A screen of crystals that contain titanium for a target maximum zone-centre phonon frequency without LO shift

Among 10 crystals that contain titanium, one with a maximum zone-centre phonon frequency without LO shift of 261.5 cm⁻¹ is sought. The tolerance is 20.0 cm⁻¹. Calculations run one by one with SIESTA and LDA. The mean nearest-neighbour distance of every candidate is known from earlier calculations. It is listed below.

```json
[
  {"candidate": "Ti2IBrN2", "structure": "Pmm2", "mean nearest-neighbour distance (Å)": 2.2146},
  {"candidate": "TiBiO3", "structure": "cubic perovskite", "mean nearest-neighbour distance (Å)": 2.1128},
  {"candidate": "TiIrSb", "structure": "half-Heusler", "mean nearest-neighbour distance (Å)": 2.6324},
  {"candidate": "TiNb2Se6", "structure": "R-3", "mean nearest-neighbour distance (Å)": 2.5553},
  {"candidate": "TiSiO4", "structure": "F-43m", "mean nearest-neighbour distance (Å)": 1.6478},
  {"candidate": "Zr2TiSe6", "structure": "R-3", "mean nearest-neighbour distance (Å)": 2.5859},
  {"candidate": "ZrTiI2N2", "structure": "Pmm2", "mean nearest-neighbour distance (Å)": 2.3125},
  {"candidate": "TiV2Si6", "structure": "C222", "mean nearest-neighbour distance (Å)": 2.4755},
  {"candidate": "TiSnSe4", "structure": "P2/m", "mean nearest-neighbour distance (Å)": 2.5852},
  {"candidate": "TiWO5", "structure": "Amm2", "mean nearest-neighbour distance (Å)": 1.8724}
]
```

For crystals that contain titanium, the mean nearest-neighbour distance and the maximum zone-centre phonon frequency without LO shift tend to move in opposite directions. A larger mean nearest-neighbour distance usually means a lower maximum zone-centre phonon frequency without LO shift. The search uses this pattern. First, ZrTiI2N2 is calculated. It gives 681.8 cm⁻¹. This is above the target. The next candidate should have a larger mean nearest-neighbour distance. The choice is TiIrSb (2.6324 Å), which gives 229.4 cm⁻¹. The last two results, joined by a straight line, suggest a mean nearest-neighbour distance of about 2.6097 Å. Among those left, Zr2TiSe6 (2.5859 Å) is closest, and it gives 268.1 cm⁻¹. This is the crystal sought. The search stops after three runs.